## Searching crystals that contain platinum for a chosen net spin moment per atom

We have 8 crystals that contain platinum and want one with a net spin moment per atom of 0.561 μB, give or take 0.040 μB. Each candidate gets its own OFR2 calculation in VASP. From earlier calculations, the volume per atom of each candidate is known. The values are as follows.

\begin{tabular}{lrr}
\hline
candidate & structure & volume per atom (Å³) \\
\hline
FePt3 & P4/mmm & 14.4 \\
Fe3Pt & Cu3Au type & 12.6 \\
Co7Pt & Fm-3m & 11.1 \\
GdMg2Pt9 & R-3m & 17.4 \\
CoPt7 & Fm-3m & 14.7 \\
MnPt2Sn & Heusler & 16.2 \\
VPt & CsCl type & 14.8 \\
CoPt & P4/mmm & 13.0 \\
\hline
\end{tabular}

Among crystals that contain platinum, a larger volume per atom mostly goes with a smaller net spin moment per atom, according to earlier results. The search uses this to pick its next candidate.

1. The search starts with VPt. Its net spin moment per atom is 1.128 μB.
2. Since the value lies above the target, we choose MnPt2Sn for its larger volume per atom, 16.2 Å³. Its result is 1.038 μB.
3. Too high. We turn to GdMg2Pt9, whose volume per atom is larger at 17.4 Å³, and obtain 0.580 μB.

That matches the target of 0.561 μB, and the search ends after three runs.